**Finding a crystal with the wanted formation energy among crystals that contain oxygen**

Goal: find which of 8 crystals that contain oxygen comes to a formation energy of -3.3329 eV/atom, within 0.0400 eV/atom. I ran PBEsol+D3(BJ) in SIESTA, one candidate after another.

The volume per atom of each candidate is already known from earlier calculations, and I list it in the table below.

```
candidate          volume per atom (Å³)
Ca3AsPO8 (R3m)                    11.65
MgSnO3 (R32)                      11.38
Sr6SnPbO2 (Fm-3m)                 25.62
ZnSnO2 (P2_1/m)                   14.38
LuAl3O6 (R3)                       9.42
RbCdCO3F (P-6m2)                  14.22
Ca2In2O5 (Ima2)                   13.91
LuAlGa2O6 (Cm)                    11.31
```

Among crystals that contain oxygen, a larger volume per atom has mostly gone with a higher formation energy in earlier results, so I let that guide which candidate to try.

First candidate: MgSnO3, with -2.2219 eV/atom.

Since the result is above the target, I picked LuAl3O6, with a smaller volume per atom of 9.42 Å³. Its result is -3.3590 eV/atom.

That is close enough to -3.3329 eV/atom, so the search ends with this crystal.